### Searching crystals that contain palladium for a wanted net spin moment per atom

Among 10 crystals that contain palladium, we look for a net spin moment per atom of 0.632 μB. Anything within 0.060 μB will do. The net spin moment per atom comes from PBEsol+SOC calculations in VASP, done for one candidate after another. Before these calculations, each structure was relaxed with PBEsol.

We already know the density of states near the Fermi level of every candidate from earlier calculations. Here they are.

| candidate | structure | DOS within 0.2 eV of the Fermi level (states/eV per atom) |
|---|---|---|
| FeCo2Pd | P4/mmm | 0.913 |
| Mn4Co3Pd | P4/mmm | 0.782 |
| Fe2Ni3Pd3 | Pm | 1.048 |
| CoPdPtRu | Pmmm | 1.513 |
| Co6NiPd | Pmm2 | 0.966 |
| Fe2Ni2Pd5Si | P4/mmm | 1.075 |
| VPd3 | I4/mmm | 0.836 |
| Co6PdRu | Pmm2 | 1.127 |
| FeCoPdPt | Pmmm | 0.748 |
| Mn2PdPt | Pmmm | 0.486 |

Here a rule from crystals that contain palladium helps. As the density of states near the Fermi level goes up, the net spin moment per atom mostly goes down in these crystals. We choose accordingly.

Our first calculation is for Fe2Ni2Pd5Si. It gives 0.849 μB.

Since the value exceeds the target, the next candidate should have a higher density of states near the Fermi level. This is Co6PdRu, at 1.127 states/eV per atom, which yields 1.236 μB.

Co6PdRu did not behave as the rule of thumb predicts. Its result lies further from the target. So more than the density of states near the Fermi level is at play. On to the next step. Since the value exceeds the target, the next candidate should have a higher density of states near the Fermi level. This is CoPdPtRu, at 1.513 states/eV per atom, which yields 0.612 μB.

This crystal meets the target, 0.632 μB, and we stop after three runs.